Using Quantum ESPRESSO 7.5 with vdW-DF-cx, the search determines the pressure at which the band gap of ZnSO4 (F-43m) equals 4.664 eV, within a tolerance of 0.030 eV. The available settings are 0, 1.5, 3, 4.5 and 6 GPa, and runs at any other setting are not possible.

The initial run is made at 6 GPa and returns 4.816 eV. With the starting setting at the edge of what is available and its result above the target, the search can only proceed in one direction. It moves to 4.5 GPa, where the calculation returns 4.715 eV. The direction of the last step was right but its size was too small, so 1.5 GPa is tried next and gives 4.444 eV. The runs at 1.5 GPa and 4.5 GPa fall on either side of the target, so 3 GPa is tried between them, giving 4.589 eV. Between 3 GPa and 4.5 GPa, two neighbouring settings, the result crosses the target of 4.664 eV, although neither run lands within the tolerance. The workflow reports 4.5 GPa as the closest, with 4.715 eV, and notes that interpolating linearly between the two results gives about 3.9 GPa.